Which of these 12 crystals that contain tin has a minimum direct gap of 2.322 eV, within 0.090 eV? We calculate the minimum direct gap one candidate at a time, using PBEsol in PySCF. Structures were not relaxed in these runs. They had been relaxed earlier with r2SCAN.

Candidates and their known mean atomic mass:

| candidate | mean atomic mass (u) |
|---|---|
| TaIrSn (half-Heusler) | 164 |
| K2SnPbF6 (P4/mmm) | 52 |
| K2SnCl6 (Fm-3m) | 46 |
| SnTe (P6_3/mmc) | 123 |
| Si2SnC3 (P6_3mc) | 35 |
| SnPb5TeSe5 (P3m1) | 140 |
| K2SnPbCl6 (P4/mmm) | 62 |
| Ge3SnTe4 (C2/m) | 106 |
| SrSnO3 (I4/mcm) | 51 |
| Si5SnC6 (P3m1) | 28 |
| SiSn (zinc blende) | 73 |
| CsSnI2Br (P4/mmm) | 117 |

Guide for the choice: among crystals that contain tin, a higher mean atomic mass has mostly come with a smaller minimum direct gap in earlier results.

We start with CsSnI2Br. Result: 0.236 eV.

Too low, so we look for a lower mean atomic mass. Si5SnC6 has 28 u. It gives 2.444 eV.

A linear estimate puts the target at about 33 u in mean atomic mass. The nearest candidate left is Si2SnC3, with 35 u. Result: 2.505 eV.

Si2SnC3 went the wrong way. So the mean atomic mass is not all that counts. We go on. We're above the target, so we pick K2SnCl6, whose mean atomic mass of 46 u is higher. That gives 2.318 eV.

This crystal fits the target 2.322 eV. The search ends here, after four runs.